We seek, among 11 crystals with the rock-salt structure, one whose Debye temperature is 423.82 K within 20.00 K, calculating the Debye temperature of one candidate at a time with LDA in GPAW 26.7.0.

Earlier calculations give the following values of volume per atom for the candidates.

```
candidate  volume per atom (Å³)
PbS                      24.863
PbTe                     32.219
GeS                      18.467
ScAs                     19.199
PbSe                     27.422
GeC                      10.012
MgSe                     19.574
HfN                      11.144
ZrN                      11.480
ScSb                     23.575
GaTe                     23.701
```

In earlier results for crystals with the rock-salt structure, the Debye temperature is mostly lower where the volume per atom is larger. This is used to select among the candidates.

1. First, PbS. Result: 237.37 K.
2. The result falls short of the target. Next: GeS, whose volume per atom is smaller (18.467 Å³). Result: 431.09 K.

The result matches the target 423.82 K, so this is the crystal looked for. The search stops after two runs.